In this part I wanted to find out at which share of Bi replaced by As the volume per atom of BaMg2Bi2 (P-3m1) reaches 33.592 Å³, within 0.300 Å³. To answer this I ran calculations with PET-OMAD-S in UPET. Runs were possible only at 0, 25, 50, 75 and 100 %, so I had to choose from these values.

For a starting point I chose 100 %. This gave 26.501 Å³. I began with the extreme setting, but the value it gave was too low. All remaining settings lay on one side of it. With 75 % I obtained 28.182 Å³.

To go further in the same direction, I ran 25 % next and obtained 31.621 Å³. The value was getting closer but had not reached the target yet. I therefore tried 0 %, a bit further on, which gave 33.385 Å³. Because this result is within the tolerance of the target, I did not need any further runs.